A search was made for the biaxial strain in the (010) plane at which the reflectance at 589 nm of TiSe5 (Cmcm) equals 48.72 % to within 0.20 %, using mBEEF as implemented in VASP. The underlying structures are those obtained from an earlier relaxation with r2SCAN+D3(BJ). Calculations are available only at -1.2, 0, +1.2 and +2.4 %, so the search is confined to these settings.

At 0 %, the initial run yields 47.73 %. The value is too low, but the direction of the required change is not yet known. A calculation at +2.4 % gives 44.66 %. Drawing a straight line through the last two points suggests a setting of about -0.8 %. The calculation at -1.2 %, the nearest possible value, gives 48.67 %. That result falls within the tolerance, which brought the search to an end.